The question is which biaxial strain in the (111) plane brings the volume per atom of GaAs (Pa-3) to 20.83 Å³, within 0.08 Å³. Each run uses LDA in GPAW 26.7.0. Only the settings -3, -1.5, 0, +1.5 and +3 % are available for runs.

A first calculation at 0 % yields 20.44 Å³. Because stretching a crystal usually gives it more volume, a value that is too low points to +1.5 %. That setting gives 20.87 Å³. With 20.87 Å³ at +1.5 %, the target of 20.83 Å³ is met after two runs.